Searching crystals that contain silver for a given elastic constant C11

The question is which of 16 crystals that contain silver has an elastic constant C11 of 244 GPa, within 5 GPa. The elastic constant C11 is calculated with LDA in SIESTA, for one candidate at a time.

Earlier calculations give the volume per atom for every candidate. They are listed below.

```
candidate          structure  volume per atom (Å³)
Ag3Pd                  P-6m2                15.566
CuAgBr2                 P3m1                24.097
AlAgHg2Te4             I-42m                31.535
BaNiAgP2               I-4m2                18.849
RbAgF3      cubic perovskite                15.580
LiAlAg2              Heusler                14.757
Li2AgGe              Heusler                13.922
CuAgI2                  P3m1                29.052
ZrAg                  P4/nmm                18.881
AlCd2AgS4              I-42m                22.141
AlAgGe          half-Heusler                18.721
LiAgCl2                 R-3m                17.727
LiAl2AgSe4               I-4                23.009
AgAu3             Cu3Au type                16.610
BaAg2S2                P-3m1                22.178
LiAgPtSn               F-43m                16.023
```

Earlier results for crystals that contain silver show that those with a larger volume per atom mostly have a lower elastic constant C11. This guides the choice.

The first candidate is AlAgHg2Te4. Its elastic constant C11 comes out as 67 GPa. The value is too low. So the search moves to a smaller volume per atom. The next candidate is Ag3Pd (15.566 Å³), which gives 242 GPa. That matches the target. No further crystal needs to be checked.